We look for a crystal among 8 crystals of space group P312 with an effective hole mass of 0.58 mₑ, to within 0.10 mₑ. Each run covers one candidate, with PBEsol in Quantum ESPRESSO.

For each candidate, the band gap from earlier calculations is listed below.

| candidate | band gap (eV) |
|---|---|
| ScAlCu2O4 | 2.172 |
| BaTaSbO6 | 2.737 |
| PbSbAsO6 | 1.923 |
| SnSiO4 | 1.962 |
| SrHf2Si6PbO18 | 4.169 |
| CaHfMoO6 | 2.675 |
| LiZnAlF6 | 5.684 |
| GaBiTeO6 | 2.080 |

Earlier results show that for crystals of space group P312 the band gap and the effective hole mass mostly rise together: a larger band gap, a larger effective hole mass. The choice follows this rule. Starting with BaTaSbO6, we obtain an effective hole mass of 1.97 mₑ. This is too high, so next is a crystal with a smaller band gap: PbSbAsO6, with 1.923 eV. It gives 0.64 mₑ. PbSbAsO6 gives 0.64 mₑ, which meets the target of 0.58 mₑ. Total: two runs.